Which of 10 crystals of space group I4_1/amd has a Fermi velocity of 12.43 ×10⁵ m/s, within 0.40 ×10⁵ m/s? Fermi velocity is calculated for one candidate at a time with PBE in Quantum ESPRESSO. The volume per atom of each candidate is known from earlier calculations:

| candidate | volume per atom (Å³) |
|---|---|
| PdPt | 15.4 |
| Si | 15.4 |
| NiPt | 13.4 |
| Ge | 19.3 |
| Rb | 95.7 |
| TiAl | 16.4 |
| Sn | 28.4 |
| FeNi | 11.4 |
| Al | 19.1 |
| LiAg | 16.9 |

Trend used for selection, valid for crystals of space group I4_1/amd: a larger volume per atom usually goes with a higher Fermi velocity, according to earlier results.

First calculated: LiAg, with a Fermi velocity of 8.57 ×10⁵ m/s. Below target. A candidate with a larger volume per atom is taken: Sn, volume per atom = 28.4 Å³, giving 12.38 ×10⁵ m/s. Search complete: this crystal meets 12.43 ×10⁵ m/s.